Setting the band gap of SnSiO4 (Pmma) by pressure

I ran PBE in VASP 6.6.1 to find the pressure at which SnSiO4 (Pmma) reaches a band gap of 2.494 eV. The tolerance was 0.020 eV. At the moment the only settings I can compute are 0, 1.5, 3, 4.5 and 6 GPa.

I started at 0 GPa. That gives 2.139 eV. Since the first run already used a setting at the end of the range, there was nowhere to go but back. Its value had been too low. I moved to 3 GPa. That run gives 2.344 eV. A linear estimate through the last two runs points to about 5.2 GPa. 4.5 GPa is the nearest setting available, and it gives 2.426 eV. The linear estimate from the last two runs is about 5.7 GPa. I used 6 GPa, the closest setting, and got 2.498 eV. This one is within the tolerance. The search is finished.

For reference, this is the full list of runs in order.

| pressure (GPa) | band gap (eV) |
|---|---|
| 0 | 2.139 |
| 3 | 2.344 |
| 4.5 | 2.426 |
| 6 | 2.498 |